# The strain along [0001] under uniaxial stress needed for a set uniaxial stress of LiPtF6 (R-3)

At which strain along [0001] under uniaxial stress does the uniaxial stress of LiPtF6 (R-3) reach 0.18 GPa, within 0.04 GPa? Answered by PBE calculations in VASP. Choice of setting is restricted to -1, -0.5, +0.5 and +1 %.

Run 1, at -1 %, gives -0.37 GPa. So far the value is too low. It is known that more stretching needs more tensile stress, so the next run uses +0.5 % and gives 0.18 GPa. The target of 0.18 GPa is met within tolerance, so the search stops here.